Finding a target formation energy among crystals that contain zirconium

Among 13 crystals that contain zirconium, we look for one that reaches a formation energy of -0.7798 eV/atom, within 0.1000 eV/atom, calculating each candidate with MACE-MPA-0 in MACE 0.3.16. We know the mean nearest-neighbour distance of each candidate from earlier calculations, and the table shows these values.

| candidate | mean nearest-neighbour distance (Å) |
|---|---|
| ZrAu4S4 (I-42m) | 2.5335 |
| BaSrZr2O6 (Imm2) | 2.2284 |
| ZrNi6Si6 (P6/mmm) | 2.3906 |
| SrZrNbPbO6 (P2/m) | 2.1908 |
| ZrHfSe4 (P-4m2) | 2.6789 |
| ZrTiSi2 (P2_1/m) | 2.5303 |
| ZrTiNi4Si4 (Cmmm) | 2.3837 |
| BaSrZrHfO6 (P4/nmm) | 2.2646 |
| Zr4Nb2CN5 (P-3m1) | 2.2643 |
| ZrVN2 (P-6m2) | 2.1520 |
| Zr4N3 (R3m) | 2.2853 |
| ZrHfTi2N4 (Pmmm) | 2.1953 |
| Zr3HfO8 (Pm) | 2.1157 |

To choose among the candidates, the search uses what earlier results show for crystals that contain zirconium, namely that a larger mean nearest-neighbour distance mostly comes with a higher formation energy.

1. We begin with Zr4N3 and obtain -1.4938 eV/atom.
2. The result lies below the target. We therefore turn to ZrNi6Si6, whose mean nearest-neighbour distance of 2.3906 Å is larger, and obtain -0.5781 eV/atom.
3. A linear estimate gives a mean nearest-neighbour distance of about 2.3674 Å. ZrTiNi4Si4 comes nearest among the remaining candidates, with 2.3837 Å, and its result is -0.7537 eV/atom.

The crystal thus fulfils the condition, and the search ends after three runs.